### Finding the biaxial strain in the (0001) plane that gives In4SbP2N (R3m) a target mean nearest-neighbour distance

Calculations with r2SCAN in VASP 6.6.1 are used to find out at which biaxial strain in the (0001) plane the mean nearest-neighbour distance of In4SbP2N (R3m) equals 2.451 Å, to within 0.001 Å. The set of settings for which runs can be carried out is fixed to -0.5, 0, +0.5 and +1 %.

The first run, at 0 %, gives 2.443 Å. So far the value is too low. It is known that stretching a crystal usually moves its atoms apart, and this points to +0.5 % as the next setting. The run there returns 2.447 Å. The last two results define a straight line that reaches the target at about +1.00 %. Since the closest setting available is +1 %, the next run uses it and gives 2.451 Å. With 2.451 Å at +1 %, the target is met, and the search ends after three runs.